Selecting among crystals that contain germanium by mean nearest-neighbour distance

Out of 13 crystals that contain germanium, one with a mean nearest-neighbour distance of 2.39 Å is wanted, within 0.03 Å. The mean nearest-neighbour distance of each candidate is calculated separately, with CHGNet 0.3.0+D3(BJ) in the chgnet package. The table below lists the mean atomic mass of each candidate, which is already known.

```
candidate   structure  mean atomic mass (u)
SiGeO4             Pc                    27
SiGeO4           P6_3                    27
Si2GeN4        P2_1/m                    26
GeSeS            P3m1                    61
GeO2             Pbcn                    35
MgGe2PbN4          Cm                    54
GeSn2Se6         C2/m                    87
TiGe3O8          P2/m                    33
ZnCu2GeSe4      I-42m                    73
Ge3SnO8          P2/m                    39
ZnGeN2         Pna2_1                    42
BaAlGeH          P3m1                    59
SiGeN2O            Cm                    29
```

In earlier results for crystals that contain germanium, the mean atomic mass and the mean nearest-neighbour distance mostly rise together, so that a higher mean atomic mass tends to mean a larger mean nearest-neighbour distance. The candidates are picked with this in mind.

The search begins with SiGeO4 (P6_3). Its mean nearest-neighbour distance is 1.64 Å. This is too low, so the next candidate has a higher mean atomic mass: ZnCu2GeSe4, whose mean atomic mass is 73 u. It gives 2.39 Å. The search ends with ZnCu2GeSe4, whose value of 2.39 Å meets the target after two runs.